This search seeks the strain along [0001] under uniaxial stress at which the volume per atom of Ti4NbN5 (R-3m) equals 9.57 Å³ within 0.01 Å³, computed with PBEsol in the unnamed code. Calculations are available only at -1.6, -0.8, 0, +0.8 and +1.6 %.

The run at +1.6 % returns 9.60 Å³.

Because stretching a crystal usually gives it more volume, a value that is too high points to 0 %. It gives 9.54 Å³.

A linear estimate from the last two runs points to about +0.80 %. We run the nearest setting, +0.8 %, and obtain 9.57 Å³.

This is within tolerance of the target, and no further runs are needed.

The table below lists every run in chronological order.

| strain (%) | volume per atom (Å³) |
|---|---|
| 1.6 | 9.60 |
| 0 | 9.54 |
| 0.8 | 9.57 |